The question for Ti (hcp) is at which share of Ti replaced by Sc its linear thermal expansion coefficient at 300 K reaches 8.64 ×10⁻⁶/K, within 0.07 ×10⁻⁶/K. We answer it with PBEsol calculations in VASP. The settings available for runs are 0, 50, 87.5 and 100 %, and only those.

Starting point: 0 %, which gives 7.48 ×10⁻⁶/K. Too low at the very first setting, which was already at the edge of the range. So the search can only continue on one side, and 87.5 % is the next stop. It returns 8.64 ×10⁻⁶/K. That is inside the tolerance, so the search stops here after two runs.